This workflow looks for the strain along [11-20] under uniaxial stress that brings the minimum direct gap of MgZnSe2 (P3m1) to 1.46 eV, allowing a deviation of 0.01 eV, and answers the question with PBE calculations in the unnamed code. The available settings are 0, +0.75, +1.5 and +2.25 %, and runs at any other setting are not possible.

Starting at 0 %, the workflow obtains 1.56 eV. With the starting setting at the edge of what is available and its result above the target, the search can only proceed in one direction. It moves to +1.5 %, where the calculation returns 1.50 eV. From the last two points, a linear estimate places the target at roughly +2.50 %. The run at +2.25 %, the closest setting on offer, returns 1.47 eV. This meets the target within the allowed tolerance, and the search ends with three runs in total.